## MoS2 (P6_3/mmc): solving for the biaxial strain in the (0001) plane at a given band gap

For MoS2 (P6_3/mmc), which biaxial strain in the (0001) plane brings the band gap to 1.295 eV, within 0.009 eV? Each trial is an HSE06 calculation in Quantum ESPRESSO. The crystal structures were relaxed beforehand with PBE+D3(BJ), a different method from the one used here. The available settings are -1, 0, +1 and +2 %. There are no runs at any other setting.

At +1 %, the result is 1.264 eV.

That is too low, and one run does not tell us which way to go. So a second run at +2 %: it gives 1.147 eV.

Wrong direction. We go to -1 %, on the other side, and get 1.318 eV.

Since the target lies between the values at -1 % and +1 %, we pick 0 % from that range. Result: 1.290 eV.

1.290 eV at 0 %: on target. In total, four runs.